Which of 13 films with (10-10) faces has a surface energy of 0.63 J/m², within a tolerance of 0.07 J/m²? To answer this, the surface energy is computed for each candidate in turn with PBE in VASP 6.6.1. Previous calculations have established the mean nearest-neighbour distance of each candidate, and these values are summarized in the table.

| candidate | crystal structure | film | mean nearest-neighbour distance (Å) |
|---|---|---|---|
| ZnS(10-10) | P6_3mc | 11.1 Å | 2.27 |
| PtSb2(10-10) | P-3m1 | 10.4 Å | 2.65 |
| AlSb(10-10) | wurtzite | 3.8 Å | 2.66 |
| VMoN2(10-10) | P-3m1 | 7.3 Å | 2.03 |
| PdBi(10-10) | NiAs type | 11.2 Å | 2.83 |
| KAlMo2O8(10-10) | P-3m1 | 4.9 Å | 1.81 |
| CoAuAs2(10-10) | P-3m1 | 10.0 Å | 2.42 |
| Ti2CN(10-10) | P-3m1 | 5.2 Å | 2.05 |
| ZrN(10-10) | NiAs type | 5.5 Å | 2.21 |
| MnSb(10-10) | NiAs type | 10.6 Å | 2.72 |
| NiPd(10-10) | P-3m1 | 7.0 Å | 2.49 |
| TaN(10-10) | P-62m | 15.1 Å | 2.05 |
| TaMoN2(10-10) | P-3m1 | 5.0 Å | 2.12 |

Among films with (10-10) faces, previous calculations indicate that a larger mean nearest-neighbour distance generally accompanies a lower surface energy. The search is directed accordingly.

For ZnS(10-10), the first candidate, the surface energy is found to be 0.73 J/m². This result is too high, so a crystal with a larger mean nearest-neighbour distance is taken next: NiPd(10-10), whose mean nearest-neighbour distance is 2.49 Å. It gives 1.36 J/m². The result for NiPd(10-10) moved away from the target, contrary to the rule of thumb, which shows that the mean nearest-neighbour distance does not determine the outcome alone. The search continues nonetheless. As the result is too high, MnSb(10-10) is chosen next, its mean nearest-neighbour distance of 2.72 Å being larger. It produces 0.81 J/m². A linear estimate from the last two results puts the target near a mean nearest-neighbour distance of 2.80 Å. Of the candidates still available, PdBi(10-10), at 2.83 Å, is closest, and its calculation yields 0.64 J/m². The value lies within the tolerance of the target, and the crystal sought has been identified after four runs.